We now ask which of 13 crystals of space group P3m1 has a minimum direct gap of 1.7 eV, within 0.1 eV. The minimum direct gap is calculated with GLLB-SC in GPAW 26.7.0, one candidate at a time. The crystal structures were not relaxed with the same method. That step had already been done with PBE.

For every candidate the mean atomic mass is known in advance, as listed below.

| candidate | mean atomic mass (u) |
|---|---|
| Mg2Zn3Hg3S8 | 68.9 |
| Si5Ge | 35.5 |
| ZnBeO2 | 26.6 |
| ScAl4BN6 | 20.6 |
| ZnS | 48.7 |
| Ti3Pt3SiGe2 | 100.2 |
| Zn3Se2S | 64.4 |
| ScBN2 | 20.9 |
| Si5Sn | 43.2 |
| ZnPbSeS | 95.9 |
| Zn6Te2Se3S | 76.4 |
| Mg2Zn2SeS3 | 44.3 |
| Zn5PbSe6 | 84.0 |

The choice is guided by what earlier results show for crystals of space group P3m1. Within this group, a higher mean atomic mass mostly comes with a smaller minimum direct gap. Our starting candidate is Si5Sn. Its minimum direct gap turns out to be 0.8 eV. Since the value is too low, the next candidate should have a lower mean atomic mass. We take ZnBeO2, with 26.6 u, which gives 4.2 eV. A linear estimate gives a mean atomic mass of about 38.8 u. Among the remaining candidates, Si5Ge comes closest at 35.5 u. It gives 1.7 eV. With this, the target of 1.7 eV is met, and the search among the crystals ends.